A search was undertaken among 14 crystals of three elements for a density of 6.125 g/cm³, within 0.090 g/cm³. Candidates are treated individually, with rigid-ion Morse in LAMMPS.

The mean atomic mass of each candidate is already known and is listed in the following table.

| candidate | structure | mean atomic mass (u) |
|---|---|---|
| MgZn5O6 | P31m | 37.3 |
| CoNi3O4 | Cmmm | 37.4 |
| SiSn3O8 | Pmmm | 42.7 |
| Ba2ZnO3 | C2/c | 64.7 |
| Mg2ZnO3 | P2_1/m | 27.0 |
| Mg2ZnO3 | Pmmm | 27.0 |
| Zr3SiO8 | Pmmm | 35.8 |
| Mg6ZnO7 | C2/m | 23.1 |
| Ti3SnO8 | Cmmm | 32.5 |
| TiMnO3 | Imma | 30.2 |
| ZnSiO3 | C2/m | 28.3 |
| Sr3MgO4 | Pm-3m | 43.9 |
| Mg3Zn2O5 | Immm | 28.4 |
| Si3GeO8 | C2 | 23.7 |

The choice among the candidates draws on earlier results for crystals of three elements, in which those with a higher mean atomic mass mostly also have a higher density.

The search started from Si3GeO8, for which the calculated density is 2.721 g/cm³.

The result lies below the target. Accordingly, Sr3MgO4 was selected, whose mean atomic mass of 43.9 u is higher. Its calculation yielded 4.662 g/cm³.

Since the value falls short of the target, the next candidate was chosen with a higher mean atomic mass. This is Ba2ZnO3, at 64.7 u, and the result was 6.154 g/cm³.

This crystal is therefore the one sought, and the search is concluded after three runs.